I ask at which biaxial strain in the (010) plane the strain normal to the plane of CoRuSn2 (P2_1) reaches −0.6 %, within 0.1 %, and answer it with PBE calculations in VASP 6.6.1. For this question I am restricted to runs at -1, -0.5, +0.5 and +1 %.

I start at −0.5 % and obtain 0.5 %.

I next try +0.5 %, because the current value is too high and a crystal that is stretched in a plane usually gets thinner across it. The run gives −0.4 %.

The direction was right but the step too short. At +1 %, further on, the result is −0.9 %.

The target of −0.6 % lies between the results for +0.5 % and +1 %, which are neighbouring settings, but neither result is within the tolerance. The closest is +0.5 %, with −0.4 %. A straight line between the two results reaches the target at about +0.70 %.